The transverse strain of Ta3Si (P4_2/n) is to be brought to −0.49 %, within 0.05 %, by adjusting the strain along [001] under uniaxial stress. Each run is an r2SCAN calculation in the unnamed code. Runs can be performed only at -1.6, -0.8, +0.8 and +1.6 %.

The search begins at −1.6 %, which gives 0.48 %.

The last value was too high, and a crystal that is stretched in one direction usually shrinks across it. Accordingly, +0.8 % is tried next and yields −0.24 %.

A straight line through the last two runs reaches the target at about +1.63 %. The nearest available setting, +1.6 %, gives −0.46 %.

This falls within the tolerance of the target, so the search ends.